## Effect of share of Br replaced by Se on the gap between filled and empty levels of BeBr2 (Ibam)

To find the share of Br replaced by Se that gives BeBr2 (Ibam) a gap between filled and empty levels of 1.38 eV (within 0.02 eV), we ran a series of r2SCAN+D3(BJ) calculations in VASP 6.6.1. Only the settings 0, 5, 12.5 and 25 % can be used here, so any value in between has to be judged from these runs.

A first calculation at 0 % returns 5.95 eV. Starting from an extreme setting, the first result was too high. Settings on that side are exhausted by definition, so we move inward to 5 %. The result there is 1.44 eV.

The direction was right, but the step was too short. The next run, further on at 12.5 %, gives 1.38 eV. That result is close enough to the target, and the search ends.

The following table gives each run in turn, in the same order as they were made.

```
share replaced (%)  gap between filled and empty levels (eV)
0                                                       5.95
5                                                       1.44
12.5                                                    1.38
```